A density of states near the Fermi level of 0.532 states/eV per atom, within 0.020 states/eV per atom, was sought among 12 crystals that contain tungsten by calculating one candidate at a time with r2SCAN in VASP.

For all candidates, the mean atomic mass is known in advance, as listed below.

| candidate | mean atomic mass (u) |
|---|---|
| TaW2 (P-3m1) | 182.9 |
| RhW (Pmma) | 143.4 |
| RuW3 (P2/m) | 163.1 |
| NbWSi3C5 (P3m1) | 42.1 |
| Zr2HfWSi4 (Pm) | 82.1 |
| AgW3 (Immm) | 164.8 |
| TaW (Cmme) | 182.4 |
| Ca2CoWO6 (Fm-3m) | 41.9 |
| TaW2N3 (R32) | 98.4 |
| Re2W (Fmmm) | 185.4 |
| TaWC (P3m1) | 125.6 |
| TaRh6W (P4/mmm) | 122.8 |

Among crystals that contain tungsten, a higher mean atomic mass has been found in earlier results to go mostly with a higher density of states near the Fermi level, and the choice of candidates was guided accordingly.

For Zr2HfWSi4, the first candidate, the calculation gave 0.433 states/eV per atom. Too low a result led to the choice of a crystal with a higher mean atomic mass, namely TaRh6W (122.8 u), which yielded 0.572 states/eV per atom. A straight line through the last two results indicates a mean atomic mass near 111.1 u. Among those left, TaW2N3 (98.4 u) is nearest and gave 0.449 states/eV per atom. A mean atomic mass between 98.4 u and 122.8 u was indicated for the wanted crystal by the results obtained so far and by the rule that guided the search. No remaining candidate has a mean atomic mass within that range, and the search was concluded with no crystal found after three runs. The closest value among the crystals examined was 0.572 states/eV per atom, for TaRh6W.